Our task is to find, among 13 crystals of space group P-3m1, a crystal whose formation energy equals -1.03 eV/atom within 0.10 eV/atom. Calculations with LDA in VASP 6.6.1 are carried out for one candidate at a time.

Earlier work has established the mean nearest-neighbour distance of all candidates. The values are as follows.

```
candidate  mean nearest-neighbour distance (Å)
ZnPtSi2                                  2.469
Ca2MgO3                                  2.249
Ir3Si2                                   2.405
Sc2BN3                                   2.052
Sn5Se2S8                                 2.588
LaLu2YO6                                 2.178
Al2Ni                                    2.427
Al5InN6                                  2.046
NbMoN2                                   2.160
TaCrWC                                   2.256
Hf2NbCN2                                 2.228
MnPt2Se3                                 2.487
W2TeS3                                   2.449
```

Earlier results for crystals of space group P-3m1 show that those with a larger mean nearest-neighbour distance mostly have a higher formation energy as well. This guides the choice of the next candidate.

We begin with TaCrWC, for which the calculation gives 0.07 eV/atom. Since the value is too high, the next candidate should have a smaller mean nearest-neighbour distance. We choose Sc2BN3 (2.052 Å), which gives -1.14 eV/atom. Since the value is too low, the next candidate should have a larger mean nearest-neighbour distance. We choose NbMoN2 (2.160 Å), which gives -1.06 eV/atom. This meets the requirement, and the search is complete after three runs.